This memo records a search among 14 crystals that contain tellurium for a band gap of 2.18 eV within 0.10 eV, calculating one candidate at a time with PBE0 in the unnamed plane-wave code.

The candidates and their known mean atomic mass values are as follows.

```
candidate	structure	mean atomic mass (u)
BiTeBr	P3m1	139
LiInTe2	chalcopyrite	94
MgTe	wurtzite	76
BaTe	rock salt	132
NbTe	WC type	110
Cd2TeSe	P-4m2	108
SrTe	rock salt	108
GeTe	R3m	100
K2Te	antifluorite	69
MgTe	zinc blende	76
Li2Te	antifluorite	47
ZnTe	zinc blende	96
GaGeTe	R-3m	90
Na2Te	antifluorite	58
```

Guide for crystals that contain tellurium: a higher mean atomic mass mostly means a smaller band gap, according to earlier results.

1. ZnTe is calculated first. Its band gap is 2.76 eV.
2. The last value is too high. Moving to a higher mean atomic mass, the next candidate is NbTe, with 110 u. It gives 0.00 eV.
3. From a straight line through the two latest results, the target corresponds to a mean atomic mass of about 99 u. The next candidate is GeTe, at 100 u, with a result of 1.25 eV.

The mean atomic mass window set by the results and the search rule, 96 u to 100 u, contains no untried candidate, so the search ends without a match. The closest result was for ZnTe, which gave 2.76 eV.